The task is to find the strain along [010] under uniaxial stress at which Cd4TeSeS2 (Cm) has a minimum direct gap of 1.130 eV, within 0.010 eV, using HSE06@PBE in GPAW 26.7.0. Relaxation of the crystal structures was done first, with PBEsol. Calculations are available only at the following settings: -1.5, 0, +1.5 and +3 %.

The run at 0 % comes first and gives 1.215 eV. The result lies above the target, and one run cannot show which way to move. The run at +3 % gives 1.360 eV.

The last two runs, joined by a straight line, meet the target at about -1.8 %. The run at -1.5 %, the nearest available, gives 1.125 eV. This is within the tolerance, which ends the search after three runs.

The following table gives every run in order of execution.

```
strain (%)  minimum direct gap (eV)
0                             1.215
3                             1.360
-1.5                          1.125
```